How we set the minimum optical phonon frequency of W2Mo (CdI2 type) by changing the biaxial strain in the (0001) plane

We used CP2K with PBE to work out which biaxial strain in the (0001) plane gave W2Mo (CdI2 type) a minimum optical phonon frequency of 144.43 cm⁻¹, allowing 2.00 cm⁻¹ either way. Only the settings -1.5, 0, +1.5 and +3 % are admissible for the calculations.

We opened with a run at 0 %. It returned 158.01 cm⁻¹. That was too high, and from one run we could not tell which way to move, so we ran a second one at +3 %. It gave 141.06 cm⁻¹.

With the target caught between the runs at 0 % and +3 %, the next step was +1.5 %, between them. The result was 149.59 cm⁻¹. So the search ended without a setting that hit 144.43 cm⁻¹. The results for +1.5 % and +3 % sat on either side of it, and no setting lay between those two. Neither was within the tolerance. The nearer was +3 %, giving 141.06 cm⁻¹. By linear interpolation the target would have been reached at about +2.4 %.